Biaxial strain in the (010) plane required for a target mean nearest-neighbour distance in BeCd2HgTe4 (Pm)

This memo describes a search for the biaxial strain in the (010) plane at which BeCd2HgTe4 (Pm) has a mean nearest-neighbour distance of 2.6540 Å, within 0.0020 Å. Each run is a calculation with PBE in VASP 6.6.1. Runs are possible at -1.5, -0.75, 0, +0.75 and +1.5 % and at no other setting.

A first run at 0 % gives 2.6634 Å. With the result too high, the choice of the next setting follows from the fact that stretching a crystal usually moves its atoms apart. Running -0.75 % gives 2.6553 Å. This is within the tolerance, so the search ends here after two runs.